### Which of the point defects in crystals that contain tantalum has the wanted change in volume per atom

Problem: which of the 12 point defects in crystals that contain tantalum has a change in volume per atom of -1.90 %, to within 0.10 %? The change in volume per atom is calculated with rVV10 in the unnamed plane-wave code, one candidate at a time.

The candidates and their distances to the site's neighbours, as found in earlier calculations, are given in the table.

| candidate | crystal structure | defect | mean distance to neighbours (Å) |
|---|---|---|---|
| TaMoTeSe3 | P3m1 | Nb-doped, cell of 24 atoms | 2.7081 |
| Ta2Sn3Se10 | C2/m | Bi-doped, cell of 30 atoms | 2.9178 |
| TaMnTe2Se2 | P-6m2 | Ni-doped, cell of 24 atoms | 2.6544 |
| Hf2TiTaSe8 | C2/m | Sb-doped, cell of 36 atoms | 2.8592 |
| Hf4TaTe4S6 | P-3m1 | Cl-doped, cell of 60 atoms | 2.6753 |
| TaSe2 | P6_3/mmc | 25% V | 2.5541 |
| TaS2 | R-3m | F-doped, cell of 24 atoms | 2.3674 |
| Ta2W2Te3Se2S3 | P3m1 | 25% Bi | 3.1419 |
| TaPt3Se4S4 | P3m1 | I-doped, cell of 36 atoms | 3.0451 |
| TaW3Te4Se4 | P3m1 | Sb-doped, cell of 36 atoms | 2.8036 |
| TaMo4Se10 | P1 | Sb-doped, cell of 30 atoms | 2.7812 |
| TaWMoS6 | P3m1 | Te-doped, cell of 36 atoms | 2.7512 |

Among point defects in crystals that contain tantalum, a larger distance to the site's neighbours has mostly gone with a larger change in volume per atom in earlier results, and we use this to choose.

The first candidate is Cl-doped Hf4TaTe4S6. Its change in volume per atom comes out at -0.69 %. Above target, so the next candidate has a smaller distance to the site's neighbours. This is TaSe2 with 25% V, at 2.5541 Å, giving -1.96 %. That matches the target within the tolerance, and the search is complete after two runs.